The aim here is to find the share of Hg replaced by Be at which the band gap of HgTe (zinc blende) comes to 0.612 eV, within 0.100 eV. Each step is an r2SCAN calculation run in GPAW 26.7.0. We take the structures as relaxed with PBEsol, a separate method from the one behind the tabulated values. Since calculations could be done at 0, 25, 75 and 100 % only, the question must be answered among these values.

The first run, at 100 %, gives 2.318 eV. Too high at the outermost setting: the remaining candidates all lie on one side. Moving to 75 %, we obtain 1.335 eV.

Still short of the target, we push on to 0 %, where the result is 0.000 eV. Fitting a straight line to the last two runs puts the target at about 34 %. We take 25 %, as close as we can get, and find 0.655 eV. This lies within the tolerance, so 0.612 eV counts as reached after four runs in total.

Here, in the order they were made, are all the runs discussed above.

| share replaced (%) | band gap (eV) |
|---|---|
| 100 | 2.318 |
| 75 | 1.335 |
| 0 | 0.000 |
| 25 | 0.655 |